# Screening crystals that contain tin for a chosen value of the minimum direct gap

Which of 8 crystals that contain tin has a minimum direct gap of 0.648 eV, to within 0.100 eV? We calculate the minimum direct gap with r2SCAN in the unnamed plane-wave code, one candidate at a time.

We already have the volume per atom for each candidate from previous calculations:

| candidate | volume per atom (Å³) |
|---|---|
| NaLaSn2O6 (P4/mmm) | 13.2 |
| Zn3SnO4 (C2/m) | 11.9 |
| SiSn (P2_1) | 24.2 |
| BeAu2SnS4 (I-4) | 20.8 |
| Ba2SnPbO6 (I4/m) | 14.9 |
| SiGeSn2 (P2_1/m) | 27.9 |
| Sr2HfSnO6 (Fm-3m) | 13.7 |
| HfSn3O8 (Cmmm) | 12.2 |

We choose with a rule drawn from earlier results for crystals that contain tin: a larger volume per atom mostly means a smaller minimum direct gap.

We start with Zn3SnO4, whose minimum direct gap comes out as 1.492 eV. To bring the value down, we pick Ba2SnPbO6, whose volume per atom of 14.9 Å³ is larger. This yields 0.638 eV. This result is within the tolerance of the target value, so the search stops, having needed two runs.